Here the aim was a density of states near the Fermi level of 1.249 states/eV per atom, within 0.040 states/eV per atom, among 9 crystals that contain tantalum. Each candidate was calculated in turn at the PBE level in VASP. Below, the candidates are listed together with their mean nearest-neighbour distance, taken from earlier calculations.

```
candidate	structure	mean nearest-neighbour distance (Å)
TaNb2P3	I4/mmm	2.5032
Ti3TaC4	Pm-3m	2.1880
TaRu2	cubic Laves	2.6932
TiTa	WC type	2.9271
TaGe	I4_1md	2.6264
TaWMoP3	Cm	2.4689
Ta2Se5	I4/mmm	2.4526
TaNbP2	Imm2	2.5423
TaNbS5	Pm	2.3913
```

For crystals that contain tantalum, earlier results indicate that the density of states near the Fermi level is mostly higher where the mean nearest-neighbour distance is larger. This served as a guide in the search. We began with TiTa, whose density of states near the Fermi level comes out as 1.536 states/eV per atom. With the value above the target, we turned to TaGe, whose mean nearest-neighbour distance is smaller at 2.6264 Å, giving 0.880 states/eV per atom. With the value below the target, we turned to TaRu2, whose mean nearest-neighbour distance is larger at 2.6932 Å, giving 1.235 states/eV per atom. Since its value matches the target of 1.249 states/eV per atom within the tolerance, this crystal is the one that was looked for.